Calculations with PBEsol, run in VASP 6.6.1, are used to find the thickness of a hydrogen-capped film with (110) faces that gives SiC (zinc blende) a minimum direct gap of 2.34 eV within 0.04 eV. Calculations are possible at 6.2, 10.8, 15.4 and 20 Å and at no other settings.

At 20 Å, the first calculation yields 1.47 eV. The first value, obtained at the extreme setting, falls short of the target. Only one side is left open, and the next run, with 10.8 Å, gives 1.78 eV. The last step went the right way but not far enough, so the next run is at 6.2 Å. It gives 2.33 eV. The target is 2.34 eV, and this result falls within the tolerance. The search ends after three runs.